This brief looks for the share of Sn replaced by Ge at which MgZnSn2O6 (R3) has a volume per atom of 10.57 Å³, to within 0.08 Å³. The calculations use rigid-ion Morse and are run with LAMMPS 22 Jul 2025. For reference, the available settings are 0, 25, 50, 75 and 100 %, and no others.

We begin at 0 %, which gives 11.34 Å³. A value above the target at the outermost setting leaves settings on one side only. The next, 25 %, yields 10.95 Å³. A straight line through the last two runs reaches the target at about 49 %. The nearest available setting is 50 %, which gives 10.55 Å³. With this, the target of 10.57 Å³ is reached within the tolerance, and no further runs are needed.